Target band gap for BeSe (zinc blende): a scan over strain along [111] under uniaxial stress

The target is a band gap of 3.14 eV for BeSe (zinc blende), with a tolerance of 0.02 eV. The setting varied is the strain along [111] under uniaxial stress. Each run uses HSE06 in VASP 6.6.1. Before these calculations, all structures had been relaxed with PBEsol. Calculations could be carried out at -3.6, -2.4, -1.2 and 0 % and at no other settings.

A first calculation at 0 % returns 3.48 eV.

Since the first setting lies at one end of the range, a result that is too high leaves only one side open. The search moves to -2.4 %. This run gives 3.27 eV.

A straight line through the last two runs reaches the target at about -3.9 %. The nearest available setting is -3.6 %. It gives 3.15 eV.

The result falls within the tolerance. In total, the search took three runs.